The question is which of 13 crystals that contain tin has a maximum atomic spin moment of 2.424 μB, within 0.100 μB. I calculate the maximum atomic spin moment with r2SCAN in VASP, one candidate at a time. We already have the mean nearest-neighbour distance for every candidate from earlier calculations. They are:

| candidate | mean nearest-neighbour distance (Å) |
|---|---|
| FeNi6Sn (P4/mmm) | 2.500 |
| FeSn2 (I4/mcm) | 2.762 |
| NbVSn2O8 (Immm) | 1.995 |
| FeSnPb (Ima2) | 2.833 |
| In2CoAu4Sn (Pmm2) | 2.740 |
| PrLuSn6 (P4/mmm) | 3.284 |
| VSn3O8 (Immm) | 1.986 |
| TiSnPbC (P3m1) | 2.413 |
| CoCu2SnSe4 (I-42m) | 2.428 |
| Mn3Sn (Fm-3m) | 2.764 |
| HfGa2Cu2SnO8 (Imm2) | 2.004 |
| CuRu2Sn (Heusler) | 2.674 |
| MnNi6Sn (Fm-3m) | 2.568 |

I let earlier results for crystals that contain tin guide the choice. In those, the maximum atomic spin moment is mostly larger where the mean nearest-neighbour distance is larger. The first candidate is FeNi6Sn, with a maximum atomic spin moment of 3.211 μB. That is too high, so I take a crystal with a smaller mean nearest-neighbour distance next: CoCu2SnSe4, whose mean nearest-neighbour distance is 2.428 Å. It gives 2.334 μB. That is within the tolerance, so this is the crystal the search was for.